This search seeks the biaxial strain in the (110) plane at which the strain normal to the plane of GaNi4CuSe8 (F-43m) equals −0.73 % within 0.10 %, computed with MACE-MPA-0 in MACE 0.3.16. The accessible settings are restricted to -1.5, -0.75, +0.75 and +1.5 %.

A first calculation at +1.5 % yields −1.39 %. With the value too low, the next step follows from physics: a crystal that is stretched in a plane usually gets thinner across it. Hence −0.75 %, giving 0.70 %. A straight line through the last two runs reaches the target at about +0.79 %. The nearest available setting, +0.75 %, gives −0.68 %. This is within tolerance of the target, and no further runs are needed.